## MnSnO3 (R-3): determination of the biaxial strain in the (0001) plane that yields a target mean nearest-neighbour distance

This section describes a search for the biaxial strain in the (0001) plane that brings the mean nearest-neighbour distance of MnSnO3 (R-3) to 2.0982 Å, with a tolerance of 0.0030 Å. All runs use PET-OMat-S in UPET 0.3.1. Runs are restricted to the settings -3, -1.5, 0, +1.5 and +3 %.

At 0 %, a value of 2.0911 Å is obtained in the first run.
The next setting is +3 %, since the value so far is too low and stretching a crystal usually moves its atoms apart. The run with +3 % returns 2.1230 Å.
Since the results at 0 % and +3 % bracket the target, a run at +1.5 % is carried out next and yields 2.1060 Å.
The search ends without a match. Between 0 % and +1.5 %, which are neighbours among the available settings, the target of 2.0982 Å is crossed, yet both results fall outside the tolerance. 0 % comes closest, giving 2.0911 Å. Linear interpolation places the target at about +0.7 %.

The runs are summarized in the following table in chronological order.

\begin{tabular}{lr}
\hline
strain (\%) & mean nearest-neighbour distance (Å) \\
\hline
0 & 2.0911 \\
3 & 2.1230 \\
1.5 & 2.1060 \\
\hline
\end{tabular}